We determine the strain along [001] under uniaxial stress for which the density of Sr4Te3S (Pm-3m) comes to 4.886 g/cm³, within 0.006 g/cm³, by a sequence of calculations with LDA in GPAW. At settings other than -1, 0, +1 and +2 %, no runs could be done.

The search begins at +1 %, where the result is 4.811 g/cm³.
The current result is too low, and stretching a crystal usually lowers its density. This fixes the side on which the next setting is chosen. At 0 % the calculation gives 4.849 g/cm³.
A straight line through the last two runs reaches the target at about -1.0 %. The nearest available setting is -1 %, which gives 4.888 g/cm³.
The result therefore agrees with the target of 4.886 g/cm³ within the tolerance, and no further run is needed.

All runs of this section are collected in the following table in chronological order.

\begin{tabular}{lr}
\hline
strain (\%) & density (g/cm³) \\
\hline
1 & 4.811 \\
0 & 4.849 \\
-1 & 4.888 \\
\hline
\end{tabular}